**Crystals that contain chlorine: screening by minimum direct gap**

Which of 13 crystals that contain chlorine has a minimum direct gap of 2.78 eV, within 0.10 eV? The minimum direct gap is calculated with PBEsol in VASP, one candidate at a time. All crystal structures are those relaxed with PBE before the present runs.

The candidates and their mean atomic masses, known in advance:

| candidate | structure | mean atomic mass (u) |
|---|---|---|
| CsCl | rock salt | 84.2 |
| Ca2ClF3 | R3m | 28.8 |
| SrMgCl4 | P4/mmm | 42.3 |
| CsTlClF2 | Imm2 | 82.1 |
| CsPbBrCl2 | P4/mmm | 98.2 |
| BaCaCl2F2 | R-3m | 47.7 |
| Cs2BrCl | R-3m | 95.3 |
| CsKTeCl6 | F-43m | 56.9 |
| Cs2Pb2Br3Cl3 | P-4m2 | 102.6 |
| Cs2Au2I3Cl3 | Fmm2 | 114.7 |
| TlCl | rock salt | 119.9 |
| Cs3RbCl4 | Cmmm | 78.2 |
| K2BrCl | R-3m | 48.4 |

Among crystals that contain chlorine, a higher mean atomic mass has mostly gone with a smaller minimum direct gap in earlier results. The choice of the next candidate relies on this, within crystals that contain chlorine only.

1. Starting with Cs3RbCl4, the calculated minimum direct gap is 4.77 eV.
2. The next candidate, TlCl, has a higher mean atomic mass of 119.9 u and gives 2.41 eV.
3. A linear estimate through the last two points gives a mean atomic mass of about 113.4 u, so Cs2Au2I3Cl3, at 114.7 u, is next. It yields 0.67 eV.
4. The result for Cs2Au2I3Cl3 moved away from the target, against the rule of thumb, so the mean atomic mass is not all that counts. The search continues. The next candidate, CsTlClF2, has a lower mean atomic mass of 82.1 u and gives 2.75 eV.

The search stops here, since this crystal meets the target. Total: four runs.